Tuning the minimum direct gap of YSc2InN4 (I4/mmm) by strain along [110] under uniaxial stress

Which strain along [110] under uniaxial stress brings the minimum direct gap of YSc2InN4 (I4/mmm) to 0.489 eV, within 0.010 eV? PBE calculations in VASP 6.6.1 are made at several settings to find out. Runs are available only at -4.5, -3, -1.5 and 0 %.

The search starts at 0 %, which gives 0.700 eV.
The starting setting lay at the limit of the range, and its value exceeded the target. All remaining candidates lay on one side of it. -3 % was tried next and gave 0.570 eV.
A linear estimate points to roughly -4.9 %, so the next run is at the nearest setting, -4.5 %. It gives 0.482 eV.
This is within the tolerance. The search ends after three runs.